Which of these 14 films that contain cadmium has an ionisation energy of 6.034 eV, within 0.100 eV? The ionisation energy is calculated with HSE06@PBE in GPAW, one candidate at a time. Each crystal structure had first been relaxed with PBEsol, and these calculations build on that. The band gap of each candidate comes from earlier calculations and is collected in the following table.

| candidate | crystal structure | film | band gap (eV) |
|---|---|---|---|
| MgCd2HgSe4(010) | Cm | 6.4 Å | 2.3 |
| ZnCdHgTe3(100) | Imm2 | 9.0 Å | 1.8 |
| CdPbSeS(11-20) | R3m | 6.1 Å | 2.7 |
| Zn2Cd2S3O(11-20) | – | 8 Å, O at the surface | 3.0 |
| MgCdTe2(11-20) | P3m1 | 6.9 Å | 2.9 |
| Zn2CdTe3(100) | I-4m2 | 6.6 Å | 2.2 |
| Zn3CdO4(11-20) | P3m1 | 4.9 Å | 2.9 |
| MgCd2Te3(010) | Imm2 | 6.9 Å | 2.5 |
| MgCdSnO4(010) | – | 10 Å, Mg at the surface | 2.7 |
| CaCdF4(11-20) | R-3m | 5.7 Å | 5.9 |
| Cd2TeSe(11-20) | R3m | 8.9 Å | 2.1 |
| MgCd2AsP(11-20) | P3m1 | 4.2 Å | 1.5 |
| Na2CdSnS4(001) | I-42m | 9.9 Å | 1.3 |
| CaCdS2O8(010) | Amm2 | 6.9 Å | 5.8 |

In earlier results for films that contain cadmium, the ones with a larger band gap mostly had a higher ionisation energy as well. This serves as a guide for the search.

1. First up is ZnCdHgTe3(100), with a result of 5.465 eV.
2. The value falls short, so the search turns to MgCd2Te3(010), whose band gap is larger at 2.5 eV. Its result is 5.980 eV.

This crystal is within the tolerance, and the search is complete.